We look for the biaxial strain in the (001) plane that brings the density of SiGe (zinc blende) to 3.71 g/cm³ within 0.01 g/cm³, using PBE in GPAW. The set of possible settings consists of -0.75, 0, +0.75 and +1.5 % and nothing in between.

The search begins at 0 %, which gives 3.78 g/cm³. We know that stretching a crystal usually lowers its density. With the current value too high, this points to +0.75 %, which yields 3.75 g/cm³. Through the last two results, a straight line hits the target near +1.75 %. At +1.5 %, the nearest setting we can use, we get 3.71 g/cm³. We accept this result, since it falls within the tolerance around the target 3.71 g/cm³. The search ends after three runs.

Below, the runs appear in the order in which we perform them.

```
strain (%)  density (g/cm³)
0                      3.78
0.75                   3.75
1.5                    3.71
```